For SiGe2SnO8 (Imm2), which pressure gives a volume per atom of 9.370 Å³, within 0.020 Å³? I find out by running rigid-ion Morse calculations in LAMMPS 22 Jul 2025. Runs are available at 0, 4, 8 and 12 GPa and at no other setting.

I start at 0 GPa and get 9.771 Å³. With the value too high, I look at what we know: pressure lowers the volume per atom. This points me to 4 GPa, and that run gives 9.628 Å³.

I fit a straight line to the last two runs and read off about 11.2 GPa. The run at 12 GPa, the nearest available setting, gives 9.376 Å³. This is within the tolerance of the target, so I stop here after three runs.

All runs from this section appear in the table below, in the same order as I made them.

\begin{tabular}{lr}
\hline
pressure (GPa) & volume per atom (Å³) \\
\hline
0 & 9.771 \\
4 & 9.628 \\
12 & 9.376 \\
\hline
\end{tabular}